Picking a crystal by band gap among crystals of three elements

Among 11 crystals of three elements, I looked for one with a band gap of 0.68 eV, give or take 0.03 eV. Each candidate was calculated separately with WC in PySCF. For the geometries, I used structures that had already been relaxed with PBE+D3(BJ), a different method.

The mean atomic mass is already known for every candidate:

```
candidate         mean atomic mass (u)
W4Se3S5 (P3m1)                   94.38
ReSeS (R3m)                      99.08
MoSeS (Pm)                       68.99
MoSeS (Pc)                       68.99
NbBiSe4 (P-6m2)                 102.96
Hf5Se8S2 (P3m1)                 105.89
MoSeS (R3m)                      68.99
WMoTe4 (P-6m2)                  131.70
TaBiSe4 (P-6m2)                 117.64
Re4Se3S5 (P3m1)                  95.17
Hf5Se8S2 (P-3m1)                105.89
```

Earlier results for crystals of three elements show that a higher mean atomic mass mostly goes with a smaller band gap, so that's a useful guide for picking the next candidate. The first calculation is for Re4Se3S5. It gives 0.00 eV. Too low means going to a lower mean atomic mass. For MoSeS (Pm) (mean atomic mass 68.99 u) the result is 0.66 eV. MoSeS (Pm) comes out at 0.66 eV, which is close enough to 0.68 eV. The search took two runs.